Our question concerns Ti3Mo2C2N3 (R3m): which pressure yields a lattice parameter c of 37.200 Å within 0.030 Å? We proceed by running r2SCAN calculations in VASP. Calculations are available only at 0, 4, 8, 12 and 16 GPa, so the answer has to be one of these settings.

The search opens with a run at 0 GPa, which gives 37.785 Å.

With the value too high, the relevant fact is that pressure usually shortens the lattice parameters. Accordingly the next run uses 8 GPa, giving 37.486 Å.

Drawing a straight line through the last two results, we expect the target near 15.7 GPa. We therefore run at 16 GPa, the closest available setting, and obtain 37.209 Å.

This is within the tolerance, so the search ends here.